Among 13 crystals that contain oxygen, we seek one whose minimum direct gap is 3.46 eV, within 0.07 eV. Calculations with PBEsol0 in the unnamed plane-wave code check the candidates one at a time. The structures themselves were not relaxed here. That was done before, with PBEsol.

The table below gives the mean atomic mass of each candidate, which is known in advance.

| candidate | structure | mean atomic mass (u) |
|---|---|---|
| ZrTiPb2O6 | P4/mmm | 64.95 |
| In3Ag5O4 | Cm | 78.98 |
| Mg2HfTiO6 | Fm-3m | 37.10 |
| Ba3In2O6 | I4/mmm | 67.06 |
| TiO2 | P4_2/nmc | 26.62 |
| NbGaO4 | I-4m2 | 37.77 |
| ZrTi2Pb3O9 | P4/mmm | 63.50 |
| Zr2Hf2GeO10 | R-3m | 51.47 |
| Ti2SiPbO8 | P3m1 | 38.25 |
| Mg3ZnO4 | Pm-3m | 25.29 |
| ScAl2BiO6 | I-42m | 40.39 |
| Ba2ZrTiO6 | P4/mmm | 50.97 |
| Zn3CdSn2O8 | Pm | 48.14 |

A rule of thumb guides the next pick. In earlier results for crystals that contain oxygen, those with a higher mean atomic mass mostly have a smaller minimum direct gap.

For Ba2ZrTiO6, the first candidate, the minimum direct gap is 4.18 eV. To bring the value down, we need a higher mean atomic mass. ZrTi2Pb3O9 has 63.50 u and gives 3.72 eV. A linear estimate puts the ideal mean atomic mass at about 70.58 u. Among those left, Ba3In2O6 is nearest with 67.06 u. It gives 3.46 eV. So the search has found its crystal. It took three runs.